**Screening crystals of two elements to match a target elastic constant C12**

Which of 14 crystals of two elements had an elastic constant C12 of 110.62 GPa, within 5.00 GPa? To find out, we calculated the elastic constant C12 of one candidate at a time, using r2SCAN in GPAW 26.7.0. Before starting, we collected the volume per atom of every candidate from earlier calculations, as shown in the following table.

| candidate | volume per atom (Å³) |
|---|---|
| NbAs (I4_1md) | 17.576 |
| CdS (zinc blende) | 25.304 |
| HfZn2 (cubic Laves) | 16.145 |
| TaS (I4_1md) | 15.377 |
| CdTe (P6_422) | 31.193 |
| Si7Sn (P-43m) | 21.781 |
| SnSb (rock salt) | 28.764 |
| SrSi2 (P4_132) | 23.409 |
| ZnO (rock salt) | 9.720 |
| NiSn (CsCl type) | 15.843 |
| SrTe (rock salt) | 37.642 |
| ZnTe (zinc blende) | 28.335 |
| InAs (rock salt) | 22.934 |
| AlCu3 (Fm-3m) | 12.142 |

Among crystals of two elements, a larger volume per atom had mostly gone together with a lower elastic constant C12 in earlier results. This pattern helped us decide which candidate to try.

Our first calculation was for SnSb, which gave 22.12 GPa.

The result was below the target. We therefore picked NiSn, with a smaller volume per atom of 15.843 Å³, and got 110.62 GPa.

That was close enough, and we had found the crystal we were after.